To find the pressure at which the lattice parameter a of Zr2HfCN2 (P3m1) is 3.250 Å, within 0.002 Å, I ran a series of calculations with MACE-MPA-0 in MACE. Bear in mind that the calculations can be set up at 0, 2, 4, 6 and 8 GPa and at no other settings.

My starting point was 0 GPa, and the result there was 3.273 Å. The value so far was too high, and since pressure usually shortens the lattice parameters, the next setting had to lie on the side that corrects this. I chose 2 GPa, which gave 3.265 Å. Drawing a straight line through the last two results puts the target at roughly 5.8 GPa. The closest setting I could use was 6 GPa, and there the result was 3.250 Å. Since this lies within the tolerance, the search was complete after three runs.